**Which of the films that contain zirconium has the required ionisation energy?**

Among 10 films that contain zirconium, which one has an ionisation energy equal to 6.24 eV, to within 0.10 eV? We answer this by calculating the ionisation energy of candidates in turn, using PBEsol in VASP.

The table below gives the mean nearest-neighbour distance of each candidate, taken from earlier calculations.

| candidate | crystal structure | film | mean nearest-neighbour distance (Å) |
|---|---|---|---|
| ZrSnO4(001) | I4_1/amd | 3.4 Å | 1.821 |
| Zr3Sn2O10(110) | – | 7 Å, Sn at the surface | 2.005 |
| Sr2ZrTiO6(100) | I4/m | 8.4 Å | 2.043 |
| ZrSnS4(110) | Imma | 10.3 Å | 2.449 |
| ZrGeO4(100) | Cmmm | 6.5 Å | 1.887 |
| ZrCoBi(110) | half-Heusler | 8.7 Å | 2.527 |
| ZrSiO4(001) | – | 8 Å, O at the surface | 1.737 |
| Sr2ZrHfN4(010) | C2/m | 6.7 Å | 2.168 |
| CaSc2ZrO6(010) | P2_1/c | 7.7 Å | 2.019 |
| ZrSeO(100) | P4/nmm | 7.3 Å | 2.326 |

Earlier results for films that contain zirconium show that those with a larger mean nearest-neighbour distance mostly have a lower ionisation energy. We use this to guide the choice.

Starting with Sr2ZrTiO6(100), the calculation gives 6.09 eV. Since the value is too low, we choose CaSc2ZrO6(010), with a smaller mean nearest-neighbour distance of 2.019 Å, and obtain 6.18 eV. That matches the target of 6.24 eV, so this crystal is the one sought.